The goal: among 12 crystals that contain titanium, find a Young's modulus of 342.27 GPa. Within 8.00 GPa is fine. The Young's modulus comes from PET-OMat-S, run in UPET 0.3.1, candidate by candidate.

The table below shows the mean nearest-neighbour distance for each candidate. We have these from earlier calculations.

| candidate | structure | mean nearest-neighbour distance (Å) |
|---|---|---|
| Ti3V3C2N4 | C2/m | 2.04 |
| TiWSe2 | P-3m1 | 2.59 |
| TiIn3C3 | P6_3/mmc | 2.27 |
| Hf3TiMo8 | P-4m2 | 2.80 |
| Ti2NbN3 | P-3m1 | 2.14 |
| Ti2NiSi6 | I4/mmm | 2.45 |
| ZrTiCo4Si4 | C2/m | 2.34 |
| Ti2TaC2N | I4mm | 2.13 |
| ZrTi2N3 | Cmcm | 2.14 |
| Ti5Al10Mo | P4mm | 2.75 |
| Ti6CrGeC4 | P-6m2 | 2.22 |
| ZrHfTi2Si8 | C222 | 2.60 |

We look at earlier results for crystals that contain titanium. Those with a larger mean nearest-neighbour distance mostly show a lower Young's modulus. So we choose with that in mind.

The first run is ZrHfTi2Si8, and it gives 219.71 GPa.

The value is too low, so we move to a smaller mean nearest-neighbour distance. We take TiIn3C3 (2.27 Å) and get 80.03 GPa.

The rule of thumb didn't hold for TiIn3C3. Its result is further from the target. The mean nearest-neighbour distance alone doesn't decide it. We carry on. Since the value falls short of the target, the next candidate should have a smaller mean nearest-neighbour distance. I chose Ti3V3C2N4 (2.04 Å) and obtained 369.64 GPa.

The straight line through the last two results hits the target near 2.06 Å in mean nearest-neighbour distance. Of the crystals left, Ti2TaC2N is nearest, with 2.13 Å. It comes out at 431.70 GPa.

The result for Ti2TaC2N moved away from the target. That goes against the rule of thumb. So the mean nearest-neighbour distance isn't all that counts. We keep going. Being too high, the last result points to a larger mean nearest-neighbour distance. Ti2NbN3, with 2.14 Å, is calculated next and gives 335.53 GPa.

This crystal fits. The search ends here.